The question for TaNb2VN4 (Pmm2) is at which pressure its density reaches 9.47 g/cm³, within 0.01 g/cm³. We answer it with LAK calculations in VASP. We cannot choose the setting freely, because runs are possible only at 0, 3, 6 and 9 GPa.

The search begins at 3 GPa, where the value is 9.38 g/cm³. As pressure raises the density, and the present value is too low, the search moves towards 9 GPa. With this setting we obtain 9.54 g/cm³. From a straight line through the two latest points, the target should lie near 6.4 GPa. The closest setting available, 6 GPa, yields 9.46 g/cm³. This result is close enough to the target of 9.47 g/cm³, and the search stops after three runs.